Searching among crystals of space group Cm that contain phosphorus for a crystal with a chosen lattice parameter b

Among 8 crystals of space group Cm that contain phosphorus, one with a lattice parameter b of 4.0658 Å within 0.0050 Å is sought. The calculations use revPBE in GPAW 26.7.0, one candidate at a time.

Below, each candidate is listed with its known mean atomic mass.

```
candidate     mean atomic mass (u)
Al5Ga3As7P                    56.2
AlIn2AsP2                     65.6
Al2Ga6As7P                    64.2
GaIn2AsP2                     72.7
AlGaIn4As2P4                  69.1
Ga8As7P                       69.6
Al8As7P                       48.2
Al6Ga2As7P                    53.5
```

For crystals of space group Cm that contain phosphorus, earlier results indicate that lattice parameter b is mostly larger where mean atomic mass is higher. The search uses this to pick candidates.

The first candidate is AlGaIn4As2P4, with a lattice parameter b of 4.1811 Å.

Since the result is above the target, Al6Ga2As7P is chosen next for its lower mean atomic mass of 53.5 u. Its result is 4.0666 Å.

This crystal is the one that was looked for, and the search ends here.